Tuning the mean nearest-neighbour distance of Ga2Au (antifluorite) through the biaxial strain in the (001) plane

This search looks for the biaxial strain in the (001) plane at which the mean nearest-neighbour distance of Ga2Au (antifluorite) equals 2.6545 Å, with a tolerance of 0.0010 Å. The calculations are done with PBEsol in the unnamed plane-wave code. Results can be obtained at -1.5, 0, +1.5 and +3 %, but not at intermediate settings.

At 0 %, the starting point, the result is 2.6351 Å.

The current result is too low, and stretching a crystal usually moves its atoms apart. This points to +1.5 % as the next setting. The run there gives 2.6447 Å.

By a linear estimate from the two most recent runs, the target lies at about +3.0 %. At +3 %, the nearest available setting, the result is 2.6544 Å.

This meets the tolerance. The search is complete.